For ScN (rock salt), the task is to tune the share of Sc replaced by Al until the density is 4.071 g/cm³ to within 0.010 g/cm³. The calculations were done with PBE in Quantum ESPRESSO. Keep in mind that runs are only possible at 0, 25, 50, 75 and 100 %, so the answer has to be one of those settings.

The first setting tried is 25 %, which gives 4.160 g/cm³. That's too high, and from one run there's no telling which way to go, so the second run is at 50 %. It gives 4.075 g/cm³. This one is inside the tolerance, which ends the search.